For Cu3Pd3Sn2 (R-3m), the aim is to find the pressure at which the volume per atom becomes 13.858 Å³, within 0.060 Å³. This was done with r2SCAN, using VASP. Keep in mind that we can run it at 0, 4, 8 and 16 GPa, and at no other setting.

Starting at 0 GPa, the result was 15.071 Å³. Up to now the value is too high. It is known that pressure lowers the volume per atom. Following that, the search moves on to 4 GPa, where the result is 14.693 Å³.

Going by a straight line through the last two points, the target should be reached near 12.8 GPa. The nearest available setting, 16 GPa, gave 13.827 Å³. This result is close enough to 13.858 Å³, so no further runs are needed. The search took three runs in total.